Using PBEsol in VASP 6.6.1, we looked for the pressure at which the longitudinal speed of sound of CaMgC2O6 (R-3) comes to 8.204 km/s, allowing a deviation of 0.060 km/s. Calculations are available only at 0, 4, 8 and 12 GPa, so the answer is limited to these settings.

The search began at 0 GPa, where the value is 7.397 km/s.

With the first run at an extreme setting giving too low a value, there was only one way to go, and 4 GPa was run next, giving 7.769 km/s.

A straight line through the last two runs reaches the target at about 8.7 GPa. The nearest available setting is 8 GPa, which gives 8.072 km/s.

Since the value moved toward the target without reaching it, we went on to 12 GPa, which yields 8.351 km/s.

The neighbouring settings 8 GPa and 12 GPa bracket the target of 8.204 km/s, but both results fall outside the tolerance, and the search stops without a match. The nearest result is 8.072 km/s at 8 GPa. Joining the two results by a straight line gives about 9.9 GPa for the target.